This section looks for a band gap of 1.022 eV among 17 crystals of space group I-4, with a tolerance of 0.100 eV. Calculations use PBEsol in CP2K 2026.2 and are done one by one. For each candidate, the volume per atom from earlier calculations is shown in the table.

```
candidate   volume per atom (Å³)
LiZnPS4                     20.9
Al4GaSb5                    29.9
Zr2HfGeO8                   10.9
WMoPb2O8                    15.2
Al4GaN5                     10.8
RbK2TaO8                    15.6
YTlGe2N4                    14.6
HgAl2Se4                    25.7
TlGe2BiN4                   15.3
YV2GaO8                     10.7
Ga2HgS4                     22.4
ZrHfTiSiO8                  10.2
LiZnPSe4                    24.4
SrCaTiPtO6                  11.8
HfZnCu2Se4                  22.7
AlGaAg2Te4                  30.8
LiZnPTe4                    30.6
```

Among crystals of space group I-4, earlier results link a larger volume per atom to a smaller band gap in most cases. We use this to choose.

A first calculation on Zr2HfGeO8 gives 4.112 eV.

The result exceeds the target. We move to LiZnPTe4, with a larger volume per atom of 30.6 Å³, and get 0.303 eV.

A linear estimate from the last two results gives a volume per atom of about 26.9 Å³. The closest remaining candidate is HgAl2Se4 (25.7 Å³), which gives 1.494 eV.

The linear estimate for the volume per atom is about 27.6 Å³. Al4GaSb5 comes closest among the remaining candidates, at 29.9 Å³. Result: 0.939 eV.

That is within the tolerance, so this crystal is the one sought. The search took four runs.